Searching crystals of space group I4/mmm for a wanted minimum direct gap

Which of 13 crystals of space group I4/mmm has a minimum direct gap of 3.4 eV, within 0.1 eV? The minimum direct gap is calculated with PBEsol in FLEUR, one candidate at a time. Structures were not relaxed with the method used here but earlier, with r2SCAN. Known in advance is the mean atomic mass of each candidate, as listed here:

<table>
<tr><th>candidate</th><th>mean atomic mass (u)</th></tr>
<tr><td>SrCu2S2</td><td>56</td></tr>
<tr><td>Sr4Sb2O</td><td>87</td></tr>
<tr><td>Pb3Te2S</td><td>151</td></tr>
<tr><td>BaO2</td><td>56</td></tr>
<tr><td>Na3BrCl2</td><td>37</td></tr>
<tr><td>Mg4CBr4</td><td>48</td></tr>
<tr><td>Na2HgO2</td><td>56</td></tr>
<tr><td>BaCu2S2</td><td>66</td></tr>
<tr><td>Sr4As2O</td><td>74</td></tr>
<tr><td>Sr2PbO4</td><td>64</td></tr>
<tr><td>Sr4P2O</td><td>61</td></tr>
<tr><td>Bi2SeO2</td><td>106</td></tr>
<tr><td>Sr4Bi2O</td><td>112</td></tr>
</table>

Earlier results for crystals of space group I4/mmm show that those with a higher mean atomic mass mostly have a smaller minimum direct gap, and this guides the choice.

Starting with Pb3Te2S, the result is 0.3 eV. With the value below the target, BaCu2S2 is chosen for its lower mean atomic mass of 66 u. It yields 0.4 eV. Too low. A lower mean atomic mass is needed, so Na3BrCl2 (37 u) is next, giving 4.6 eV. Taking a straight line through the last two points, the target falls at a mean atomic mass of about 45 u. Nearest among the rest is Mg4CBr4 at 48 u, giving 0.9 eV. No untried candidate has a mean atomic mass between 37 u and 48 u, which is where the results so far and the search rule place the wanted crystal. With that, the search is over after four runs. The nearest value came from Na3BrCl2: 4.6 eV.